Using GPAW with PBE, we search for the share of Sb replaced by Sn giving Ga3InSb4 (Amm2) a lattice parameter b of 8.9540 Å, within 0.0050 Å. Any run has to use one of 0, 6.25, 12.5 and 25 %.

We start at 6.25 % and obtain 8.9414 Å.
Since the result falls short and a single run cannot show the direction, we probe 25 %. The result is 9.0487 Å.
The results at 6.25 % and 25 % enclose the target, so 12.5 % comes next and yields 8.9534 Å.
The target of 8.9540 Å is thus met within the tolerance after three runs.